Target ionisation energy among films that contain zinc

Which of 13 films that contain zinc has an ionisation energy of 5.88 eV, within 0.07 eV? Candidates are calculated one at a time with PBEsol in VASP 6.6.1. The structures were not relaxed with the method used here but with PBE. The table below gives the band gap of each candidate. All values come from earlier calculations.

| candidate | crystal structure | film | band gap (eV) |
|---|---|---|---|
| MgZn3O4(10-10) | – | 11 Å, Mg at the surface | 1.2 |
| ZnGeAsP(11-20) | R3m | 8.0 Å | 0.2 |
| ZnS(11-20) | R3m | 7.7 Å | 2.5 |
| ZnCdO2(11-20) | R3m | 6.9 Å | 0.9 |
| ZnCdSeS(11-20) | P3m1 | 8.2 Å | 1.8 |
| Mg3ZnO4(11-20) | R-3m | 7.6 Å | 1.3 |
| Mg2ZnO3(001) | Immm | 13.6 Å | 1.4 |
| ZnHg4Se5(11-20) | R3m | 8.7 Å | 0.7 |
| ZnBeO2(110) | I-42d | 9.1 Å | 2.6 |
| ZnO(10-10) | wurtzite | 8.5 Å | 1.0 |
| ZnSiAsP(11-20) | R3m | 3.9 Å | 0.5 |
| Zn3CdO4(10-10) | – | 11 Å, Cd at the surface | 0.4 |
| ZnSO4(100) | I-4 | 5.0 Å | 4.2 |

Earlier results for films that contain zinc show that those with a larger band gap mostly have a higher ionisation energy. This guides the choice among the candidates.

The first calculation, for Mg2ZnO3(001), gives 4.44 eV. Too low a result calls for a larger band gap. The candidate ZnBeO2(110), at 2.6 eV, gives 6.37 eV. Drawing a straight line through the last two results gives a band gap near 2.3 eV. ZnS(11-20), with a band gap of 2.5 eV, is the nearest candidate left and yields 6.19 eV. This result is too high, so the next candidate should have a smaller band gap. It is ZnCdSeS(11-20), with a band gap of 1.8 eV, and gives 5.91 eV. This value is within the tolerance. The search ends with this crystal, after four runs.